**Required pressure for a given density of Al3AsP2 (P3m1)**

I need the pressure at which Al3AsP2 (P3m1) has a density of 2.87 g/cm³, with a tolerance of 0.01 g/cm³. To find it I ran PET-MAD-S 1.6 calculations in UPET 0.3.1 at several settings. My runs are limited to 0, 1, 2 and 4 GPa.

The first run, at 0 GPa, gives 2.83 g/cm³. The value so far is too low. Since pressure raises the density, I moved to 2 GPa, which gave 2.90 g/cm³.

The straight line through the last two results meets the target at about 1.1 GPa. At 1 GPa, the closest setting, the result is 2.87 g/cm³. That is within tolerance, so I stopped there.